The question here is which of 9 crystals that contain arsenic has a density of 4.133 g/cm³, to within 0.200 g/cm³. We calculate the density for one candidate at a time with rSCAN in VASP 6.6.1. We already have the mean atomic mass for all the candidates. It is given in the table below.

| candidate | structure | mean atomic mass (u) |
|---|---|---|
| B2SbAs | P-4m2 | 55 |
| Ta2As3 | C2/m | 117 |
| Ag3As | P6_3/mmc | 100 |
| BaRh2As2 | I4/mmm | 99 |
| Ga2InAs3 | P3m1 | 80 |
| GaAlAs2 | P-4m2 | 62 |
| Al2InAs2N | I-4m2 | 55 |
| B2AsP | R3m | 32 |
| NiAsSe | P2_13 | 71 |

Among crystals that contain arsenic, a higher mean atomic mass has mostly gone with a higher density in earlier results. We use this to choose the next candidate. The search begins with Ga2InAs3, giving 5.372 g/cm³. The result is too high. Choosing a lower mean atomic mass, we take GaAlAs2, whose mean atomic mass is 62 u, and get 4.481 g/cm³. Too high, then, so we look for a lower mean atomic mass and pick B2SbAs (55 u). The result is 5.716 g/cm³. For B2SbAs, the result moves away from the target, which the rule of thumb did not lead us to expect. Other factors besides the mean atomic mass must play a part, so the search goes on. Since the value is too high, a crystal with a lower mean atomic mass comes next. That is B2AsP, at 32 u, and it yields 4.192 g/cm³. That makes this the crystal we were after, and the search is complete.